Which of 10 gallium-doped crystals has a substitution energy of 0.42 eV, within 0.05 eV? The substitution energy is calculated for one candidate at a time, with LDA in GPAW.

The change in volume per atom of each candidate is known from earlier calculations. The table below lists them.

```
candidate,crystal structure,defect,change in volume (%)
MgHgS2,R3m,"Ga-doped, cell of 28 atoms",0.684
LiCd,Fd-3m,"Ga-doped, cell of 32 atoms",0.116
Si3Ge3Sn2,P3m1,"Ga-doped, cell of 32 atoms",0.052
Si4Ge5Sn,I-4,"Ga-doped, cell of 30 atoms",0.470
Si3Ge,P3m1,"Ga-doped, cell of 36 atoms",0.338
Si6Ge5C,Cm,"Ga-doped, cell of 36 atoms",0.143
Si7Ge3,R3m,"Ga-doped, cell of 30 atoms",0.415
BaAl4,I4/mmm,"Ga-doped, +1.5% biaxial strain in the (001) plane, cell of 25 atoms",-0.337
Ge,Ia-3,"Ga-doped, cell of 32 atoms",-0.316
Y2Ti2SiGe,P4mm,"Ga-doped, cell of 24 atoms",0.263
```

Guide for this search: among gallium-doped crystals, those with a larger change in volume per atom mostly have a higher substitution energy. This comes from earlier results.

1. Candidate 1 is Ga-doped MgHgS2. The calculated substitution energy is 2.31 eV.
2. The result is above the target. Ga-doped Ge has a smaller change in volume per atom (-0.316 %) and is tried next. It gives -0.07 eV.
3. Too low. So the next pick has a larger change in volume per atom. Ga-doped Si3Ge3Sn2, with 0.052 %, gives -0.20 eV.
4. The result for Ga-doped Si3Ge3Sn2 moved away from the target, against the rule of thumb. The change in volume per atom is not all that counts. The search goes on. Since the result is below the target, I picked Ga-doped Si3Ge, whose change in volume per atom is larger, at 0.338 %. It came out at 0.41 eV.

This crystal fits. The search is complete after four runs.